Which of 12 crystals that contain selenium has a mean nearest-neighbour distance of 2.315 Å, to within 0.020 Å? Each candidate is calculated in turn with optB88-vdW in SIESTA 5.4.2. Known values of mean atomic mass for the candidates are as follows.

| candidate | mean atomic mass (u) |
|---|---|
| Hg7Se3S4 (R3m) | 126.38 |
| Cd6Se5S (R3) | 91.78 |
| Bi2Te2Se (P2/m) | 150.43 |
| VCu3Se2S2 (Cmm2) | 57.96 |
| Cd7Se3S4 (R3m) | 82.29 |
| Cd3Se2S (I4/mmm) | 87.87 |
| PbSe (Cmcm) | 143.09 |
| ZnHgSeS (R3m) | 94.25 |
| Hf2Te2SeS (P3m1) | 120.54 |
| Cd4Te2SeS (P3m1) | 101.98 |
| WTeSe (P-6m2) | 130.14 |
| Ni2P2Se3S3 (R3) | 51.24 |

Among crystals that contain selenium, a higher mean atomic mass has mostly gone with a larger mean nearest-neighbour distance in earlier results. The search uses this to pick the next candidate. The first candidate is Hg7Se3S4, with a mean nearest-neighbour distance of 2.627 Å. Too high, so Cd7Se3S4 is chosen next for its lower mean atomic mass of 82.29 u. Its result is 2.596 Å. As the result is too high, the search moves to a lower mean atomic mass, choosing Ni2P2Se3S3 (51.24 u). This gives 2.235 Å. A straight line through the last two results puts the target at a mean atomic mass of about 58.12 u. Of the candidates left, VCu3Se2S2 comes nearest (57.96 u), and it gives 2.302 Å. This is the crystal being sought, so the search ends here.